Finding the biaxial strain in the (0001) plane at which YAlN2 (P3m1) reaches a chosen volume per atom

For YAlN2 (P3m1), the task is to find the biaxial strain in the (0001) plane at which the volume per atom comes to 14.35 Å³, give or take 0.05 Å³. The runs were done with MACE-MPA-0+D3(BJ) in MACE. Keep in mind that we can only run the calculations at -3, -1.5, 0, +1.5 and +3 %, so the answer has to be one of those settings.

The first run, at 0 %, gives 14.10 Å³. The current result is too low, and stretching a crystal usually gives it more volume. Putting those two together, the next setting to try was +3 %. It gave 14.53 Å³. From the last two runs, a linear estimate gives about +1.7 %. Taking the nearest available setting, +1.5 %, the result is 14.33 Å³. That is within the tolerance, so the search stops here.